Among 12 crystals that contain tantalum, I looked for one with a formation energy of -0.760 eV/atom (within 0.050 eV/atom), calculating candidates one by one with PBE+rVV10L in VASP. The mean nearest-neighbour distance of each candidate is known from earlier calculations and is listed below.

| candidate | mean nearest-neighbour distance (Å) |
|---|---|
| TaNbN2 (P-6m2) | 2.21 |
| TaCoNiRu (F-43m) | 2.60 |
| Ta4Ru2C3N3 (P-62m) | 2.20 |
| TiTaW2 (P4/mmm) | 2.78 |
| TaNbW2 (P4/mmm) | 2.80 |
| TaVN2 (Pmm2) | 2.14 |
| TaNbP2 (P-6m2) | 2.54 |
| Ta2NbWGe8 (Pmmm) | 2.76 |
| TaWTe2Se2 (P3m1) | 2.64 |
| TaW2Mo (P4/mmm) | 2.77 |
| Ta4Nb2C3N3 (P-62m) | 2.24 |
| TaWMoP3 (P-6) | 2.47 |

Among crystals that contain tantalum, a larger mean nearest-neighbour distance has generally gone together with a higher formation energy in earlier results. The selection here is guided accordingly.

Starting with TaNbN2, the result is -1.212 eV/atom. That is too low, so the next candidate should have a larger mean nearest-neighbour distance: TaWMoP3, at 2.47 Å. It gave -0.705 eV/atom. The value is too high. Moving to a smaller mean nearest-neighbour distance, the next candidate was Ta4Nb2C3N3, with 2.24 Å, and it gave -0.783 eV/atom. This crystal is therefore the one that was sought.